Among 9 crystals that contain silicon, the aim is a mean nearest-neighbour distance of 2.0858 Å (tolerance 0.0300 Å). Candidates are calculated one by one using PBE in VASP.

The mean atomic mass of each candidate is already known and listed below.

```
candidate   structure  mean atomic mass (u)
TaCoSi2Ge2        R3m                    74
HfWSi4           C2/m                    79
FeRu2Si       Heusler                    72
ZrSiSn2O6        Amm2                    45
WSi2SnO8        I-4m2                    41
LaYAl2Si2        Imm2                    56
CoSi             Pmmn                    44
TaSiC2            R3m                    58
MgIn2SiO6       P-6m2                    38
```

For crystals that contain silicon, a larger mean nearest-neighbour distance has mostly been found together with a higher mean atomic mass, and the selection relies on this.

We start with WSi2SnO8, which gives 1.7291 Å.

To raise the result, the search moves to a higher mean atomic mass with TaSiC2 (58 u), which gives 1.9695 Å.

From a straight line through the latest two points, the target corresponds to a mean atomic mass of about 66 u. We calculate FeRu2Si (72 u), the closest match, and obtain 2.5562 Å.

Outcome of the search: no match. The guiding rule and the data so far call for a mean atomic mass between 58 u and 72 u. No untried candidate lies in this window. Across three runs, the closest value, 1.9695 Å, was obtained for TaSiC2.